## Tuning the band gap of SiC (P6_3mc) by shear strain between [1-100] and [11-20]

Task: find the shear strain between [1-100] and [11-20] at which the band gap of SiC (P6_3mc) reaches 2.93 eV, within 0.02 eV. Calculations with HSE06 in VASP 6.6.1. Runs are available only at 0, +1.5, +3 and +4.5 %.

At 0 %: 3.18 eV. Result of the first run is above the target. That run already sat at the limit of the range, so the search can only move one way. +3 % gives 2.92 eV. That meets the tolerance. No further runs needed.